**Worked example: the strain along [110] under uniaxial stress at which Cd5Te4Se (I-4) reaches a given volume per atom**

For Cd5Te4Se (I-4) we seek the strain along [110] under uniaxial stress that brings its volume per atom to 33.2 Å³, allowing a tolerance of 0.1 Å³. The calculations are run with bond-order in LAMMPS 22 Jul 2025. Runs are available at 0, +1.5, +3 and +4.5 % only, so the answer must be sought among these settings.

Starting at 0 %, the result is 32.7 Å³. Our value is too low at this stage. Since stretching a crystal usually gives it more volume, the next setting to try is +1.5 %, and it gives 32.8 Å³. We moved in the right direction but fell short, and the next run is therefore at +3 %. It yields 33.0 Å³. A straight line through the last two runs reaches the target at about +4.5 %. The nearest available setting is +4.5 %, which gives 33.2 Å³. This lies within the tolerance, so we are finished after four runs.